### Target volume per atom: a search across crystals of the WC type

I looked for a crystal among 10 crystals of the WC type with a volume per atom of 5.8 Å³, within 0.2 Å³, calculating the volume per atom for one candidate at a time with MS2 in GPAW. For all candidates, the mean atomic mass is known beforehand. The values are listed below.

| candidate | mean atomic mass (u) |
|---|---|
| BN | 12.4 |
| NbN | 53.5 |
| VS | 41.5 |
| TaS | 106.5 |
| AgPd | 107.1 |
| WS | 108.0 |
| MoP | 63.5 |
| TiN | 30.9 |
| TaP | 106.0 |
| NbS | 62.5 |

In earlier results for crystals of the WC type, the ones whose mean atomic mass is higher mostly have a volume per atom that is larger. This trend, which I apply only within crystals of the WC type, guided the choice.

The volume per atom of NbS, the first candidate, is 15.5 Å³. Since the result exceeds the target, the next candidate has a lower mean atomic mass. I took BN (12.4 u) and obtained 5.8 Å³. With this result, the crystal meets the target value 5.8 Å³, and no further candidates were needed.